# Search over pressure for a specified density of SiSnC3 (R3m)

The question is at which pressure the density of SiSnC3 (R3m) reaches 5.35 g/cm³, within 0.02 g/cm³. Calculations with MACE-MPA-0 in MACE are used to answer it. No settings other than 0, 4, 8 and 12 GPa could be computed in this series.

At 0 GPa, the result was 5.14 g/cm³.
Since the value so far is too low and pressure raises the density, the search continued with 4 GPa. This run gave 5.26 g/cm³.
A straight line through the last two runs reaches the target at about 7.0 GPa. The nearest available setting, 8 GPa, gave 5.36 g/cm³.
This result falls within the accepted tolerance around the target of 5.35 g/cm³. No further setting was tested.